Target: a work function of 4.8 eV, within 0.1 eV, among 9 films that contain aluminium. Each candidate is calculated separately with r2SCAN in VASP.

Values of the mean nearest-neighbour distance from earlier calculations are given for each candidate in the table below.

```
candidate       crystal structure    film  mean nearest-neighbour distance (Å)
Sr2AlPd2(100)                Fdd2  10.2 Å                                2.733
AlCu(11-20)               WC type   6.9 Å                                2.480
Al6CuRu2(100)                C2/m   8.4 Å                                2.552
TiAl3(111)             Cu3Au type   9.1 Å                                2.726
NbAlCo2(110)               P4/mmm   7.8 Å                                2.479
Al3CoNiCu(010)               Amm2   4.1 Å                                2.455
TaAlSiC(11-20)                R3m   4.5 Å                                2.160
AlNiCu(110)                  I4mm   8.2 Å                                2.414
Al3CuAg(11-20)               P3m1   8.4 Å                                2.523
```

In earlier results for films that contain aluminium, mean nearest-neighbour distance and work function mostly move in opposite directions, with a larger mean nearest-neighbour distance corresponding to a smaller work function. Candidates are chosen accordingly. Run 1: Al6CuRu2(100), work function 3.9 eV. Too low. Moving to a smaller mean nearest-neighbour distance, AlNiCu(110) (2.414 Å) is calculated next and gives 4.9 eV. This meets the target within the tolerance, and the search among the crystals ends here.